Setting the volume per atom of CoNiCuPt (Pmmm) through the biaxial strain in the (100) plane

The goal is a volume per atom of 11.455 Å³ for CoNiCuPt (Pmmm), within 0.010 Å³. We look for the biaxial strain in the (100) plane that gives it. The runs use LDA in VASP. Nothing between the listed points is computed. The available settings are -1.5, -0.75, 0, +0.75 and +1.5 %.

The search begins at 0 %, which gives 11.594 Å³. Right now we are too high. From physics, stretching a crystal usually gives it more volume. So the next run should use -0.75 %. That run gives 11.526 Å³.

From a straight line through the last two runs, the target sits at roughly -1.53 %. Running at -1.5 %, the closest option, gives 11.456 Å³. This meets the target 11.455 Å³ within the tolerance. No more runs are needed.